Finding the right strain along [0001] under uniaxial stress for the volume per atom of ZrTaC2 (R-3m)

We looked for the strain along [0001] under uniaxial stress that brings the volume per atom of ZrTaC2 (R-3m) to 11.801 Å³, with a tolerance of 0.010 Å³, using PBEsol in Quantum ESPRESSO. The calculations could be done at -1.2, 0, +1.2 and +2.4 % only.

The run at 0 % comes out at 11.735 Å³. Our current value is too low. From physics we expect that stretching a crystal usually gives it more volume. Following that, we chose +2.4 %, and it gave 11.881 Å³.

A straight line through the last two runs reaches the target at about +1.1 %. The nearest setting we can use is +1.2 %, and it gives 11.807 Å³. That lies within the tolerance of the target, so no more runs are needed.

The table that follows gives each of these runs in the order they were performed.

<table>
<tr><th>strain (%)</th><th>volume per atom (Å³)</th></tr>
<tr><td>0</td><td>11.735</td></tr>
<tr><td>2.4</td><td>11.881</td></tr>
<tr><td>1.2</td><td>11.807</td></tr>
</table>